**Which biaxial strain in the (11-20) plane gives GaB5N6 (P-62m) the wanted mean nearest-neighbour distance**

This search looks for the biaxial strain in the (11-20) plane at which the mean nearest-neighbour distance of GaB5N6 (P-62m) comes to 1.473 Å, within 0.001 Å, using r2SCAN+D3(BJ) in VASP 6.6.1. We can run calculations only at -2.4, -1.6, -0.8 and 0 %.

A first run at 0 % returns 1.487 Å. Because stretching a crystal usually moves its atoms apart, a result that is too high points to -0.8 % as the next setting. That run gives 1.480 Å. The last two runs, joined by a straight line, point to roughly -1.60 %. At -1.6 %, the nearest available setting, the result is 1.474 Å. With the result inside the tolerance around the target of 1.473 Å, the search finishes after three runs.